**Finding the pressure at which BaO (rock salt) reaches a set density**

The aim is to find the pressure at which BaO (rock salt) has a density of 6.298 g/cm³, to within 0.030 g/cm³. The runs use PBEsol in the unnamed plane-wave code. The settings available for the runs are 0, 2, 4 and 8 GPa, and no others.

We start at 0 GPa and get 6.156 g/cm³.

Because pressure raises the density and the current value is too low, the next setting to try is 2 GPa. This yields 6.307 g/cm³.

The result matches the target within the tolerance, so we stop here.